Screening crystals that contain copper for a target density of states near the Fermi level

The question is which of 11 crystals that contain copper has a density of states near the Fermi level of 0.94 states/eV per atom, to within 0.03 states/eV per atom. Candidates are calculated one after the other with WC in Elk 10.4.9. The atomic positions and cell shapes had been optimised with PBEsol in advance.

The table below lists the candidates together with their mean atomic mass, which is already known.

| candidate | structure | mean atomic mass (u) |
|---|---|---|
| CuO | rock salt | 39.77 |
| Al2Cu | antifluorite | 39.17 |
| AlCu3 | Fm-3m | 54.41 |
| Ta2CoCuSn2 | P3m1 | 120.30 |
| CoCu2 | fluorite | 62.01 |
| AlCu | Pmmn | 45.26 |
| CuAgRu | P3m1 | 90.83 |
| Al2Cu | CdI2 type | 39.17 |
| CuMo3 | Cu3Au type | 87.85 |
| TiCuAg | P3m1 | 73.09 |
| CuRuW2 | I4/mmm | 133.07 |

Earlier results for crystals that contain copper show that a higher mean atomic mass mostly goes with a higher density of states near the Fermi level. This trend guides the choice of candidates. First, AlCu is examined. Its density of states near the Fermi level is 0.25 states/eV per atom. Since the result is too low, a candidate with a higher mean atomic mass is chosen. CuAgRu has a mean atomic mass of 90.83 u and gives 0.95 states/eV per atom. With this result the sought crystal is found. The search is complete.